Task: find the biaxial strain in the (001) plane at which NiW (Pmm2) has a volume per atom of 13.438 Å³ ± 0.009 Å³, using PET-OMat-S in UPET 0.3.1. Runs can be done only at -1.5, -1, -0.5 and 0 %.

We start at 0 % and obtain 13.496 Å³.

The value so far is too high. Since stretching a crystal usually gives it more volume, the next setting is -0.5 %, which gives 13.434 Å³.

That meets the target 13.438 Å³ within the tolerance. Search complete after two runs.

By interpolation, the setting for exactly 13.438 Å³ is about -0.468 %.